# Matching a target density within a set of crystals that contain nitrogen

Here we search among 10 crystals that contain nitrogen for a crystal with a density of 5.5 g/cm³, give or take 0.2 g/cm³. Each candidate is calculated separately with PBE in the unnamed code. The table below gives the mean atomic mass of each candidate, a value we already know before the search begins.

| candidate | structure | mean atomic mass (u) |
|---|---|---|
| B2SbN | P6/mmm | 39.3 |
| AlN | I-4m2 | 20.5 |
| HfB3N | Pm-3m | 45.0 |
| Mg2Ge2N | P-3m1 | 41.6 |
| GaIn3SbN | Cmmm | 91.7 |
| Al3N | Aem2 | 23.7 |
| Al2GaN3 | Cmc2_1 | 27.6 |
| TaAl3N4 | Pm-3m | 39.7 |
| ScB2N3 | R-3m | 18.1 |
| Al3N | P6_3/mcm | 23.7 |

For crystals that contain nitrogen, earlier results suggest that a higher mean atomic mass usually goes together with a higher density. This gives us a useful hint about which candidate to try next.

The first candidate is Al3N (P6_3/mcm), and the calculation gives a density of 2.9 g/cm³.

Since the result is too low, the next candidate should have a higher mean atomic mass. HfB3N, at 45.0 u, gives 7.9 g/cm³.

From a linear estimate based on the last two results, the target lies at a mean atomic mass of about 34.8 u. Among those left, B2SbN is nearest (39.3 u) and gives 4.1 g/cm³.

A linear estimate from the last two results gives a mean atomic mass of about 41.4 u. The closest remaining candidate is Mg2Ge2N, at 41.6 u. The result is 4.2 g/cm³.

This is where the search finishes, and it finishes without finding the crystal we wanted. From what we have learned so far, and following the rule behind the search, its mean atomic mass ought to fall between 41.6 u and 45.0 u. None of the remaining candidates has a mean atomic mass in that interval, so no further runs are needed. For reference, the best result came from Mg2Ge2N, at 4.2 g/cm³.